For Al2InAsP2 (P3m1), we vary the shear strain between [1-100] and [11-20] and calculate the minimum direct gap with G0W0@PBE in ABINIT 10.8.3 until it meets 1.354 eV, within 0.008 eV. Before these calculations, we relax all crystal structures with PBE. The available runs cover 0, +1.12, +2.25 and +3.38 % and no other settings.

Starting at 0 %, the calculation gives 1.401 eV.

An extreme setting gives the first value, and that value is too high. The search therefore continues on the one remaining side with +1.12 %, which returns 1.353 eV.

This value falls within the tolerance, and the search concludes.